**A screen of crystals that contain germanium for a given effective electron mass**

Target: an effective electron mass of 0.560 mₑ ± 0.010 mₑ, sought among 10 crystals that contain germanium. Each candidate is a separate SCAN calculation in VASP. Before these calculations, all geometries had been optimised using r2SCAN.

For each candidate, the minimum direct gap is already known from earlier calculations and is given here.

```
candidate,structure,minimum direct gap (eV)
Ba3HfGeO7,I4mm,3.2
SiGeO4,P2_1/c,3.8
Si9Ge,R3m,1.8
ZrGeO4,P-4m2,1.6
SiGeO4,P321,4.6
HgGeH2O4,Pmc2_1,0.7
ZrHfGe2O6,Amm2,3.3
HfSi3Ge2N8,Pm,3.0
GeSn3O8,P312,2.8
GeSnO4,P2_1/c,1.7
```

Among crystals that contain germanium, a larger minimum direct gap has mostly gone with a larger effective electron mass in earlier results. The search used this as a guide.

Starting with HfSi3Ge2N8, the calculated effective electron mass is 0.389 mₑ. To bring the value up, a candidate with a larger minimum direct gap is needed. SiGeO4 (P321), whose minimum direct gap is 4.6 eV, gives 0.565 mₑ. The result lies within the tolerance, which makes this the crystal being looked for.